Finding the strain along [100] under uniaxial stress that gives CuInS2 (P-4m2) a chosen volume per atom

For CuInS2 (P-4m2), we need the strain along [100] under uniaxial stress at which its volume per atom comes to 20.93 Å³ within 0.01 Å³. We find it with PBEsol runs in VASP. Only the settings -2, -1, 0, +1 and +2 % are available for runs.

First, at 0 %: 20.79 Å³.

It is known that stretching a crystal usually gives it more volume. As the current value is too low, the search moves to +2 % and obtains 20.93 Å³.

The target of 20.93 Å³ is thus met within the tolerance after two runs.